# Adjusting strain along [010] under uniaxial stress to reach a target transverse strain in SiO2 (C2)

This search looks for the strain along [010] under uniaxial stress that brings the transverse strain of SiO2 (C2) to -0.3 % within 0.1 %. All runs use PBE in VASP. For now, the runs are limited to the settings -2, -1, +1 and +2 %.

The search begins at -2 %, which gives 0.6 %. At present the value is too high. Physics tells us that a crystal that is stretched in one direction usually shrinks across it, so -1 % comes next. Its result is 0.3 %.

The linear estimate through the last two points is about +1.0 %. At +1 %, the nearest setting available, the result is -0.3 %. The search is complete after three runs, since the value meets the tolerance.